Selection of a crystal with a chosen volume per atom from crystals of space group R3m that contain phosphorus

The search concerns 11 crystals of space group R3m that contain phosphorus. The aim is to find one with a volume per atom of 24.19 Å³ ± 0.30 Å³, calculating the candidates one at a time with GFN1-xTB in tblite. Listed below is the mean atomic mass, already available, for each candidate.

```
candidate   mean atomic mass (u)
Al7As6P                    47.81
In7As6P                    91.73
Al8SbAs2P5                 40.15
In5SbAs3P                  95.16
Al3GaAsP3                  39.81
Al7GaP8                    31.65
In4BAs2P3                  71.29
Ga7As6P                    69.18
Al8As4P3N                  38.90
GaInP2                     61.62
In7As3P4                   82.31
```

For crystals of space group R3m that contain phosphorus, earlier results indicate that the volume per atom is mostly larger where the mean atomic mass is higher. This serves as a guide.

1. The first candidate is Ga7As6P. Its volume per atom comes out as 23.79 Å³.
2. Since the value is too low, the search moves to a higher mean atomic mass. In4BAs2P3, with 71.29 u, gives 24.27 Å³.

This crystal fulfils the condition. The search ends after two runs.